# Finding the biaxial strain in the (10-10) plane at which AlIn3O6 (R3) reaches a chosen minimum direct gap

Using CP2K with LDA, several runs were made to find the biaxial strain in the (10-10) plane at which AlIn3O6 (R3) has a minimum direct gap of 1.61 eV, allowing a difference of 0.01 eV. The crystal structures used here had been relaxed beforehand with a different method, PBE. No settings other than -3, -2, -1 and 0 % can be used in the calculations.

Starting at 0 %, the calculated value is 1.51 eV. Since the first result was too low and it came from the setting at the very end of the range, the search had to move in the only direction left. This led to -1 %, which gave 1.56 eV. Following a straight line through the last two points, the target should be reached at about -2.0 %. At -2 %, the closest setting available, the result is 1.61 eV. Since this lies within the tolerance, no further runs are needed.